Value of strain along [110] under uniaxial stress giving a required density for InTe (rock salt)

Runs with r2SCAN+D3(BJ) in GPAW 26.7.0 determine at which strain along [110] under uniaxial stress the density of InTe (rock salt) comes to 6.815 g/cm³, within 0.004 g/cm³. The available settings are limited to -2, -1, 0, +1 and +2 %.

The search starts at −2 %, with a result of 6.906 g/cm³. The value so far is too high. Since stretching a crystal usually lowers its density, the next run uses 0 %, which gives 6.858 g/cm³. A straight line through the last two runs reaches the target at about +1.8 %. The nearest available setting, +2 %, gives 6.817 g/cm³. The result is within the tolerance, and the search stops.